Search over share of Ca replaced by Pb for a target density in CaSe (rock salt)

Sought here is the share of Ca replaced by Pb that gives CaSe (rock salt) a density of 8.29 g/cm³ within 0.20 g/cm³. The values come from PET-OMAD-S in UPET 0.3.1. Sampling is restricted to 0, 25, 50, 75 and 100 %, with nothing in between.

The search begins at 75 %, with a result of 7.30 g/cm³.

Since the value is too low and a single run cannot tell the direction, 100 % is tried next, giving 8.36 g/cm³.

This falls within the tolerance, so the search for 8.29 g/cm³ ends with two runs.